To find the biaxial strain in the (001) plane at which the minimum direct gap of YInN2 (P4/nmm) is 1.917 eV, within 0.008 eV, I ran a series of calculations with HSE06@PBE in GPAW 26.7.0. The geometries come from an earlier relaxation with PBE, not from these calculations. Bear in mind that the calculations can be set up at -0.75, 0, +0.75 and +1.5 % and at no other settings.

At +1.5 %, the first calculation came out at 1.968 eV. Because the run at the end of the range already gave too high a value, the remaining candidates all lay on one side of it. Of those, 0 % was next, and it gave 1.867 eV. The last two runs, joined by a straight line, point to about +0.74 %. I ran the nearest setting available, +0.75 %, which came out at 1.920 eV. Since this lies within the tolerance, the search was complete after three runs.

For reference, the table below lists every run from above in the order it was done.

```json
[
  {"strain (%)": 1.5, "minimum direct gap (eV)": 1.968},
  {"strain (%)": 0, "minimum direct gap (eV)": 1.867},
  {"strain (%)": 0.75, "minimum direct gap (eV)": 1.920}
]
```